## Finding the thickness of a film with (11-20) faces that gives Al3GaP2N2 (P3m1) a chosen minimum direct gap

The task here is to find the thickness of a film with (11-20) faces that brings the minimum direct gap of Al3GaP2N2 (P3m1) to 1.406 eV, with a tolerance of 0.020 eV. The answer comes from calculations with PBEsol using the unnamed plane-wave code. Calculations are available only at the following settings: 3.5, 5.2, 7 and 8.7 Å.

The first run, at 8.7 Å, gives 0.965 eV. Since the first run already sat at one end of the range of settings and its value was too low, the remaining candidates all lie on one side of it. Of these, 5.2 Å comes next, and it gives 1.452 eV. The target lies between the results at 5.2 Å and 8.7 Å, so the next run is at 7 Å, between the two. It gives 1.411 eV. That is close enough to 1.406 eV, and the search stops after three runs.

The following table gathers every run from this section, in the order in which it was performed.

```
thickness (Å),minimum direct gap (eV)
8.7,0.965
5.2,1.452
7,1.411
```